To identify which of 10 crystals of two elements has a Debye temperature of 252.9 K within 10.0 K, we calculate the candidates one at a time with SevenNet-0 in SevenNet 0.13.0.

The following table gives the mean nearest-neighbour distance of each candidate as obtained in earlier calculations.

```
candidate          mean nearest-neighbour distance (Å)
GaN (rock salt)                                  2.139
Ti3Mo2 (R-3m)                                    2.712
ScTe (NiAs type)                                 2.949
Co5Cu (P-6m2)                                    2.461
TaPt4 (I4/m)                                     2.802
BP (zinc blende)                                 1.962
Pd4B3 (C2/c)                                     2.088
Si9Sn (I-4)                                      2.383
Fe4Ni (Fmmm)                                     2.440
ZnO (zinc blende)                                2.005
```

The choice follows a trend from earlier results for crystals of two elements: those with a larger mean nearest-neighbour distance mostly show a lower Debye temperature.

The first candidate, Co5Cu, gives 358.9 K.

The value exceeds the target, and we choose Ti3Mo2, whose mean nearest-neighbour distance is larger at 2.712 Å. It gives 279.0 K.

The straight line through the last two results meets the target at a mean nearest-neighbour distance of about 2.794 Å, so TaPt4, with 2.802 Å, comes next. It gives 191.3 K.

Search terminated without result. From the results so far and the search rule, the sought crystal should have a mean nearest-neighbour distance between 2.712 Å and 2.802 Å. None of the untried candidates falls in this interval. Closest value obtained: 279.0 K, for Ti3Mo2.